# Search for a specified band gap among crystals of space group I-4m2

Among 13 crystals of space group I-4m2, a crystal with a band gap of 1.179 eV within 0.060 eV is sought. The band gap is obtained for one candidate after another from PBE calculations in Elk. Structural relaxation was carried out in advance with PBEsol, not with the method used for the values reported here.

The table below lists the known mean atomic mass for each candidate.

| candidate | mean atomic mass (u) |
|---|---|
| ZnHg2Te3 | 142 |
| In3AsP2 | 80 |
| Si2GeC3 | 27 |
| SrLiGaP2 | 45 |
| Si2Sn | 58 |
| Al3As2P | 44 |
| SiGe | 50 |
| Si2PbC3 | 50 |
| AlIn2Sb3 | 104 |
| Si2SnC3 | 35 |
| NaLu2AgO4 | 68 |
| Ga3As2P | 65 |
| GaIn2As3 | 87 |

For crystals of space group I-4m2, earlier results indicate that the band gap is mostly smaller where the mean atomic mass is higher. This trend is used to select the next candidate.

The first candidate is AlIn2Sb3, whose band gap comes out as 0.239 eV. To raise the result, the next crystal has a lower mean atomic mass: SrLiGaP2, at 45 u. Its calculation gives 0.750 eV. With the result too low, a candidate with a lower mean atomic mass is selected, namely Si2GeC3 at 27 u. It yields 1.438 eV. Using a linear estimate from the last two results, the target corresponds to a mean atomic mass of about 34 u. Si2SnC3 is closest with 35 u, and its calculation yields 1.151 eV. This is the crystal that was sought, and the search ends.